Candidate films with (010) faces for a prescribed electron affinity

The search covers 10 films with (010) faces. The target is an electron affinity of 1.1 eV with a tolerance of 0.1 eV, and each candidate is calculated singly with RPBE in VASP 6.6.1. The geometries used here come from an earlier relaxation with PBEsol.

For each candidate, earlier calculations provide the band gap. They are summarised below.

| candidate | crystal structure | film | band gap (eV) |
|---|---|---|---|
| SiGe(010) | Imm2 | 12.9 Å, H-capped | 0.56 |
| Ge2SeS(010) | Cm | 3.8 Å | 1.08 |
| Lu3InN4(010) | C2/m | 8.3 Å | 0.37 |
| ScAlGaN3(010) | Imm2 | 4.3 Å | 1.95 |
| Ba2LaTaO6(010) | C2/m | 12.1 Å | 2.32 |
| CaH2(010) | Pnma | 7.1 Å | 3.16 |
| Mg3ZnO4(010) | C2/m | 7.5 Å | 1.39 |
| Nb2O5(010) | Pmmn | 12.9 Å | 1.28 |
| PtI2(010) | P2_1/c | 8.5 Å | 0.64 |
| HfO2(010) | P2_1/c | 5.2 Å | 1.80 |

In films with (010) faces, the electron affinity and the band gap have mostly varied in opposite directions in earlier results. The search relies on this tendency when choosing candidates.

First, Ba2LaTaO6(010) is examined. Its electron affinity is 2.4 eV. Since the result is too high, a candidate with a larger band gap is chosen. CaH2(010) has a band gap of 3.16 eV and gives 1.1 eV. This crystal meets the target of 1.1 eV within the tolerance. Two runs were needed in total.